## Biaxial strain in the (0001) plane as a control on the mean nearest-neighbour distance of Mn3Sn (P6_3/mmc)

I now ask what biaxial strain in the (0001) plane brings the mean nearest-neighbour distance of Mn3Sn (P6_3/mmc) to 2.445 Å, allowing a tolerance of 0.005 Å. To find out, I carried out a series of MACE-MPA-0 calculations in MACE 0.3.16. Calculations are available only at the following settings: -1, -0.5, 0, +0.5 and +1 %.

The first run, at 0 %, gives 2.476 Å. It is known that stretching a crystal usually moves its atoms apart. With the current value too high, this points me towards -0.5 %, where the result is 2.460 Å. From the last two runs, a linear estimate puts the target at roughly -0.97 %. At -1 %, the nearest available setting, the result is 2.447 Å. This meets the target of 2.445 Å within the tolerance, which concludes the search.

I summarise the runs of this section in the table below, keeping the order in which they were done.

```
strain (%),mean nearest-neighbour distance (Å)
0,2.476
-0.5,2.460
-1,2.447
```